## Searching films with (010) faces for one with a wanted minimum direct gap

Here is how I searched the 12 films with (010) faces for one with a minimum direct gap of 0.62 eV, to within 0.10 eV. Each minimum direct gap was calculated separately with PBE in GPAW 26.7.0. From earlier calculations, the mean nearest-neighbour distance of each candidate is already known, as the table below shows.

| candidate | crystal structure | film | mean nearest-neighbour distance (Å) |
|---|---|---|---|
| Bi4PClO4(010) | C2/m | 7.8 Å | 2.280 |
| BaGa2As2(010) | P2_1/c | 20.2 Å | 2.660 |
| AlGa2SbAs2(010) | Cm | 6.3 Å | 2.516 |
| Ga2Se3(010) | Cc | 12.0 Å | 2.401 |
| InCuSeS(010) | Cc | 8.1 Å | 2.364 |
| Al2In2BP5(010) | Cm | 7.7 Å | 2.235 |
| Ga2InAs3(010) | Imm2 | 18.7 Å | 2.516 |
| CaMgF4(010) | Cmmm | 3.6 Å | 2.097 |
| Pb5SeS4(010) | C2/m | 6.4 Å | 2.746 |
| TiO2(010) | Pnma | 3.8 Å | 1.823 |
| Na2S(010) | Pnma | 6.5 Å | 2.669 |
| Zn2CdSe2S(010) | Cm | 4.1 Å | 2.360 |

Among films with (010) faces, a larger mean nearest-neighbour distance has mostly gone with a smaller minimum direct gap in earlier results, which helped decide which candidate to try.

1. I started with Bi4PClO4(010), whose minimum direct gap came out at 1.12 eV.
2. Being too high, the result pointed to a crystal with a larger mean nearest-neighbour distance. That was Ga2Se3(010), at 2.401 Å, with a result of 1.30 eV.
3. The result for Ga2Se3(010) moved away from the target, against the rule of thumb, so the mean nearest-neighbour distance is clearly not all that counts. I carried on with the search from there. Being too high, the result pointed to a crystal with a larger mean nearest-neighbour distance. That was AlGa2SbAs2(010), at 2.516 Å, with a result of 0.67 eV.

That makes this crystal the one being looked for, and the search stops here.